We seek a crystal with an electron affinity of 4.531 eV, within 0.070 eV, among 12 single layers. Each candidate is calculated in turn with PBE, using Quantum ESPRESSO. Before these calculations, all structures had been relaxed with PBE+D3(BJ). The table below lists the band gap for each candidate. These values come from earlier calculations.

| candidate | band gap (eV) |
|---|---|
| WSe2 | 1.637 |
| YCl3 | 4.997 |
| HfS2 | 1.276 |
| Bi2Te3 | 1.060 |
| Bi2Se3 | 0.952 |
| BiSbTe3 | 0.870 |
| MoS2 | 1.785 |
| PtSe2 | 1.342 |
| MnBi2Te2Se2 | 0.478 |
| MgBr2 | 4.855 |
| Bi2TeSe2 | 1.183 |
| WS2 | 1.923 |

For single layers, the electron affinity has mostly decreased as the band gap increased in earlier results. The choice of the next candidate follows this pattern.

The search starts with WS2, which gives 3.755 eV. The value falls short of the target, so the search moves to a smaller band gap. The next candidate, MnBi2Te2Se2, has 0.478 eV. It yields 4.537 eV. With 4.537 eV, MnBi2Te2Se2 meets the target. The search ended after two runs.